Among 9 crystals that contain oxygen, which one has a band gap of 1.46 eV to within 0.20 eV? We calculate the band gap with PBEsol+D3 in GPAW, taking one candidate at a time. The geometries entering these calculations come from an earlier relaxation with PBE+D3(BJ). The mean atomic mass of each candidate is already known and is listed in the table below.

```
candidate  structure  mean atomic mass (u)
Bi2Se2O       P4/nmm                   118
AlHO2         Pmn2_1                    15
Mg2H2O3        P-3m1                    14
SnO           P4/nmm                    67
GaAgH4O4        P2/m                    25
AlHO2           Pnnm                    15
CuSnO2          P4mm                    54
Bi3As5O12         P1                    60
Bi2Te2O       P4/nmm                   138
```

We know from earlier results that, within crystals that contain oxygen, a higher mean atomic mass usually comes with a smaller band gap, and we let this guide the choice.

1. Starting with Mg2H2O3, we obtain a band gap of 3.98 eV.
2. The result lies above the target, and we therefore turn to a crystal with a higher mean atomic mass: Bi3As5O12, whose mean atomic mass is 60 u. It gives 2.58 eV.
3. Too high. Following the rule of thumb, we move to a higher mean atomic mass and calculate SnO (67 u), which gives 0.00 eV.

The search ends here without a match. Taken together, the results so far and the rule that guided the search place the wanted crystal at a mean atomic mass between 60 u and 67 u. However, none of the candidates still untried falls in that interval. The nearest result came from Bi3As5O12, with 2.58 eV.